A search over the biaxial strain in the (001) plane for the density of TiFe2Sn (Heusler)

This section determines the biaxial strain in the (001) plane for which TiFe2Sn (Heusler) attains a density of 8.75 g/cm³, to within 0.01 g/cm³, using PBEsol calculations in GPAW 26.7.0. Only the settings -1, -0.5, 0, +0.5 and +1 % are available for the runs.

As a starting point, a run at 0 % yields 8.70 g/cm³. So far the value is too low. Since stretching a crystal usually lowers its density, the next setting should lie on the side that corrects this, and −0.5 % was chosen. It gave 8.75 g/cm³. This is close enough to the target to end the search, which took two runs in total.